To find out at which share of Rb replaced by Ag the bulk modulus of RbCl (rock salt) equals 35.31 GPa within 2.00 GPa, a series of PET-OMAD-S runs was made in UPET. Keep in mind that results exist only at 0, 25, 75 and 100 %.

Starting at 25 %, we get 19.59 GPa. This is too low. A single run can't tell us which way to move, so the next run is at 0 %, giving 16.33 GPa. The direction was wrong. Going the other way, the next run at 100 % gives 53.41 GPa. A straight line through the last two runs reaches the target at about 51 %. The nearest available setting is 75 %, which gives 35.46 GPa. The run at 75 % gives 35.46 GPa, close enough to 35.31 GPa. That took four runs in total.

The table below lists every run from the text above, from first to last.

| share replaced (%) | bulk modulus (GPa) |
|---|---|
| 25 | 19.59 |
| 0 | 16.33 |
| 100 | 53.41 |
| 75 | 35.46 |